The maximum zone-centre phonon frequency without LO shift of BaPd2Sb2 (P4/mmm) as a function of biaxial strain in the (001) plane

The task is to find the biaxial strain in the (001) plane at which BaPd2Sb2 (P4/mmm) has a maximum zone-centre phonon frequency without LO shift of 189 cm⁻¹, to within 1 cm⁻¹. Calculations with PBEsol, run in VASP 6.6.1, are used for this. Calculations are available only at the following settings: -2, -1, 0, +1 and +2 %.

Starting at -1 %, the calculation gives 195 cm⁻¹. With the value above the target and no trend yet known, the next run is at +1 %. It yields 183 cm⁻¹. From a linear estimate based on the last two runs, the target should be reached at roughly 0.0 %. The nearest available setting is 0 %, so the next run is made there. It gives 189 cm⁻¹. This is within the tolerance, so the search ends.